For KLaZr2O6 (I-42m), the biaxial strain in the (100) plane is varied until the band gap reaches 3.57 eV, within 0.01 eV. Each value comes from PBEsol in Quantum ESPRESSO. Runs are only possible at the settings 0, +1.5, +3 and +4.5 %.

Starting at 0 %, the result is 3.73 eV. +3 % is tried next and gives 3.57 eV. It was the only direction left, because the first run used an extreme setting and its value was too high. This is within the tolerance, so the search ends.